Tuning the density of TaNbP2 (Imm2) by biaxial strain in the (010) plane

The aim of this series is to determine at which biaxial strain in the (010) plane the density of TaNbP2 (Imm2) reaches 9.141 g/cm³, within 0.020 g/cm³. Calculations with PET-MAD-S 1.6 in UPET 0.3.1 are used to answer this. Calculations can be carried out only at the following settings: -3, -2, -1 and 0 %.

The initial run was made at 0 % and produced 8.791 g/cm³. It is established that stretching a crystal usually lowers its density. Given that the value so far is too low, the next setting to examine is -2 %, and its result is 9.020 g/cm³. A linear estimate from the last two results places the target at about -3.1 %. The run was made at -3 %, the closest setting available, and yielded 9.140 g/cm³. With 9.140 g/cm³ at -3 %, the target has been met, after three runs.